This search looked among 10 crystals that contain fluorine for one with a minimum direct gap of 6.88 eV, within 0.20 eV, calculating one candidate after another with PW91 in VASP 6.6.1.

The mean atomic mass of each candidate was already known and is listed below.

| candidate | mean atomic mass (u) |
|---|---|
| KF (rock salt) | 29.05 |
| NaF (rock salt) | 20.99 |
| CdPtF6 (R-3) | 52.68 |
| LiF (rock salt) | 12.97 |
| Li2SnF6 (P-31m) | 27.40 |
| LiNbF6 (R-3) | 26.73 |
| Li2ZrF6 (P-31m) | 24.34 |
| ZnPtF6 (R-3) | 46.81 |
| CaPtF6 (R-3) | 43.64 |
| SrF2 (fluorite) | 41.87 |

Among crystals that contain fluorine, earlier results had shown that the minimum direct gap was mostly smaller where the mean atomic mass was higher. The candidates were picked with this in mind.

1. The search began with KF, which gave 6.06 eV.
2. This was too low, so a crystal with a lower mean atomic mass came next: Li2ZrF6, whose mean atomic mass was 24.34 u. It gave 6.80 eV.

Li2ZrF6 met the target of 6.88 eV with 6.80 eV, after two runs.